Find one of 11 crystals of two elements whose density is 2.739 g/cm³, within 0.400 g/cm³. You compute the candidates one after another using MACE-MPA-0 in MACE 0.3.16.

The table below lists the mean atomic mass of every candidate, which is already known.

```
candidate       mean atomic mass (u)
SiGe15 (Pm)                       70
Cu2Ir (I4/mmm)                   106
HfMo (Cmmm)                      137
AlRh (C2/m)                       65
AgPt (WC type)                   151
Si5Sn3 (Amm2)                     62
MoPb2 (I4/mmm)                   170
GaN (R-3m)                        42
AgAu (WC type)                   152
Si7Sn (Amm2)                      39
CuW (R-3m)                       124
```

The choice follows a trend from earlier results for crystals of two elements. Where the mean atomic mass is higher, the density is mostly higher as well. For AgPt, the first candidate, you obtain 15.275 g/cm³. To bring the value down, you take Si7Sn, with a lower mean atomic mass (39 u), and obtain 2.953 g/cm³. Si7Sn meets the target with 2.953 g/cm³, after two runs.